### Finding the pressure that gives MoP (WC type) the wanted lattice parameter a

We look for the pressure that gives MoP (WC type) a lattice parameter a of 3.235 Å, within 0.002 Å. Each run is a SevenNet-0 calculation in SevenNet 0.13.0. The available settings are 0, 2, 4 and 6 GPa. No other values can be used.

The first run is at 6 GPa. It gives 3.207 Å.

With 4 GPa we get 3.220 Å. We chose this setting because the last value was too low and pressure usually shortens the lattice parameters.

A linear estimate from the last two runs gives about 1.7 GPa. The nearest setting available is 2 GPa. There we get 3.235 Å.

That meets the target of 3.235 Å. No more runs are needed.